Which biaxial strain in the (100) plane brings the volume per atom of ZnCdCl4 (I-4) to 27.288 Å³, within 0.010 Å³? Calculations with PBEsol, done in SIESTA 5.4.2, settle this. Only the settings -1.5, -1, -0.5 and 0 % can be computed.

At 0 %, the first run gives 27.387 Å³.
The value is too high. We know that stretching a crystal usually gives it more volume. So we move to -0.5 %. The result is 27.293 Å³.
This matches 27.288 Å³ within the tolerance. The search stops after two runs.